For CoNiSi4 (P4/mmm), the strain along [100] under uniaxial stress giving a volume per atom of 13.103 Å³ within 0.004 Å³ is located with MACE-MPA-0 calculations in MACE. Calculations can be carried out only at -2.25, -1.5, -0.75 and 0 %.

At -2.25 %, a value of 13.051 Å³ is obtained.

It is known that stretching a crystal usually gives it more volume. With the current value too low, -1.5 % was therefore chosen next, and 13.077 Å³ was obtained.

A straight line through the last two runs reaches the target at about -0.75 %. The nearest available setting is -0.75 %, which gives 13.105 Å³.

The target of 13.103 Å³ is thus met within the tolerance, and the search is concluded after three runs.